## Finding a target band gap among crystals that contain lead

Calculations in VASP with MS2 give the band gap of one candidate at a time. The search covers 16 crystals that contain lead. The target is 1.5 eV, within 0.1 eV. All structures come from an earlier relaxation with PBEsol. We already have the mean atomic mass for all candidates:

```
candidate              mean atomic mass (u)
GeSn2Pb (Pmm2)                       129.31
GePbSeS (Pmn2_1)                      97.72
CsKPbO3 (P2_1/m)                      71.20
MnCoPb (half-Heusler)                107.02
Pb2TeSe (R-3m)                       155.24
ZrRuPb2O6 (Amm2)                      70.27
Re6GePbC2 (P4/mmm)                   142.11
LaFe2Pb2 (I4/mmm)                    133.00
CdPbS2 (Cm)                           95.93
Cs2PbO3 (Cmcm)                        86.84
BaSn2PbO6 (Pmm2)                      67.79
Cs4Pb4BrCl11 (Pm)                     91.51
WPbO4 (I4_1/a)                        75.84
ZnPb3S4 (R-3m)                       101.90
CdPb4S5 (P-6m2)                      110.15
LuFe2Pb2 (I4/mmm)                    140.21
```

Among crystals that contain lead, a higher mean atomic mass mostly goes with a smaller band gap. Earlier results show this. We use it to pick the next candidate. The first candidate is LuFe2Pb2. Its band gap comes out at 0.0 eV. Below target, so the search turns to a lower mean atomic mass. ZnPb3S4 has 101.90 u and gives 0.2 eV. That is too low. So a crystal with a lower mean atomic mass comes next: ZrRuPb2O6, whose mean atomic mass is 70.27 u. It gives 0.0 eV. The result for ZrRuPb2O6 moved away from the target. The rule of thumb failed here. Mean atomic mass is not all that counts. The search goes on. Since the value is below the target, BaSn2PbO6 is chosen next for its lower mean atomic mass of 67.79 u. It yields 1.5 eV. The result matches 1.5 eV within the tolerance. The search among the crystals stops here.